### Matching a wanted ionisation energy within films with (001) faces that contain germanium

We have 12 films with (001) faces that contain germanium and want one whose ionisation energy is 4.57 eV, give or take 0.10 eV. The ionisation energy is calculated with PBE in GPAW, one candidate at a time. From previous calculations we know the band gap for every candidate. Here they are:

\begin{tabular}{lrrr}
\hline
candidate & crystal structure & film & band gap (eV) \\
\hline
Si2Ge(001) & C2/m & 22.5 Å, H-capped & 0.5 \\
Ti2Ge3O10(001) & – & 7 Å, Ti at the surface & 1.6 \\
SiGeO4(001) & P2/c & 9.3 Å & 3.1 \\
ZrGeO4(001) & – & 11 Å, O at the surface & 3.6 \\
Ge5S2O8(001) & – & 9 Å, S at the surface & 1.5 \\
SiGe4(001) & C2/m & 16.5 Å, H-capped & 0.8 \\
Al4GeO8(001) & C2/m & 22.9 Å & 2.0 \\
Si3GeO8(001) & Immm & 9.2 Å & 2.1 \\
Ge(001) & P4\_32\_12 & 5.3 Å, H-capped & 1.8 \\
Ge3SO5(001) & – & 11 Å, S at the surface & 1.6 \\
Hf2Ge3O10(001) & – & 7 Å, Hf at the surface & 1.4 \\
MgGeO3(001) & C2/m & 17.8 Å & 2.4 \\
\hline
\end{tabular}

Among films with (001) faces that contain germanium, a larger band gap has mostly gone with a higher ionisation energy in earlier results, so that is our guide here.

The first candidate is Ti2Ge3O10(001), and it gives 5.43 eV. That is too high, so we moved to a crystal with a smaller band gap: SiGe4(001), at 0.8 eV. It gives 4.60 eV. With that, we have found the crystal we wanted, and no further candidates need checking.